Which of 11 crystals that contain magnesium has a minimum direct gap of 1.371 eV, within 0.200 eV? I calculate the minimum direct gap candidate by candidate with G0W0@PBE in VASP. All structures used here had first been relaxed with PBEsol.

Known beforehand is the mean atomic mass of each candidate, as listed here:

| candidate | structure | mean atomic mass (u) |
|---|---|---|
| MgCdTe2 | P3m1 | 98.0 |
| MgZnAsI | P3m1 | 72.9 |
| MgS | rock salt | 28.2 |
| MgZnO2 | P4mm | 30.4 |
| KMgSb | P4/nmm | 61.7 |
| Mg2ZnO3 | I4/mmm | 27.0 |
| MgF2 | P3_121 | 20.8 |
| Mg2TeS | P3m1 | 52.1 |
| MgB2C2 | P-3m1 | 14.0 |
| MgZn3O4 | Amm2 | 35.6 |
| MgCdHgS3 | P3m1 | 72.2 |

Guide for the search: among crystals that contain magnesium, earlier results show that a higher mean atomic mass mostly comes with a smaller minimum direct gap. I begin with Mg2ZnO3 and obtain a minimum direct gap of 5.315 eV. The value is above the target. I move to KMgSb, whose mean atomic mass is higher (61.7 u), and obtain 1.985 eV. A straight line through the last two results puts the target at a mean atomic mass of about 68.1 u. Among the remaining candidates, MgCdHgS3 comes nearest (72.2 u). It gives 1.337 eV. This is the crystal sought. The search is complete.